Using PBE+rVV10L calculations in VASP 6.6.1, one crystal at a time, we look among 8 crystals of space group C2 for a band gap of 3.56 eV, within 0.10 eV. The calculations were done on structures relaxed beforehand with a separate method, PBEsol. Each candidate is listed below together with its mean atomic mass, which is known beforehand.

```
candidate   mean atomic mass (u)
Ge2CO6                     28.14
Y2TaNbO8                   48.30
In2AgAuSn6                124.67
Si2CO6                     18.24
TaNb3P4                    72.95
Sn2CO6                     38.38
In2CuAuSn6                120.24
In2CoAuSn6                119.78
```

Earlier results for crystals of space group C2 show that mean atomic mass and band gap mostly move in opposite directions, so that a higher mean atomic mass tends to go with a smaller value of band gap. We use this to guide the choice among the candidates.

We start with In2CuAuSn6, for which the calculation gives 0.00 eV. That falls short, so we pick a candidate with a lower mean atomic mass, namely Y2TaNbO8 (48.30 u), which yields 3.62 eV. With this result the search ends, since the crystal matches the target of 3.56 eV.